### Finding the share of P replaced by As that gives MgGeP2 (I-42d) a chosen formation energy

The goal is the share of P replaced by As at which MgGeP2 (I-42d) has a formation energy of -0.278 eV/atom, to within 0.002 eV/atom. Each run uses LDA in CP2K 2026.2. Only 0, 25, 50, 75 and 100 % are open to calculation.

A first calculation at 0 % gives -0.292 eV/atom.

The value from the first run is too low. That run used an extreme setting, so every remaining setting lies on one side. We try 50 % next and get -0.263 eV/atom.

Assuming a straight line through the last two runs, the target falls at about 24 %. The nearest setting, 25 %, gives -0.277 eV/atom.

This is within the tolerance. The search ends.

The runs, in the order they were carried out, are collected here.

```
share replaced (%)  formation energy (eV/atom)
0                                       -0.292
50                                      -0.263
25                                      -0.277
```